Using PBEsol in the unnamed code, we search for the biaxial strain in the (001) plane at which the mean nearest-neighbour distance of W3MoO12 (Pmm2) comes to 1.821 Å, allowing a deviation of 0.002 Å. The calculations cover only the settings -1.6, -0.8, 0, +0.8 and +1.6 %.

The first run, at +0.8 %, gives 1.826 Å. So far the value is too high. Given that stretching a crystal usually moves its atoms apart, the search turns to 0 %, where the calculation yields 1.818 Å. Between the neighbouring settings 0 % and +0.8 % the result passes the target of 1.821 Å, but neither of them lands within the tolerance. The nearest result belongs to 0 % and equals 1.818 Å. A straight line through both results meets the target at roughly +0.30 %.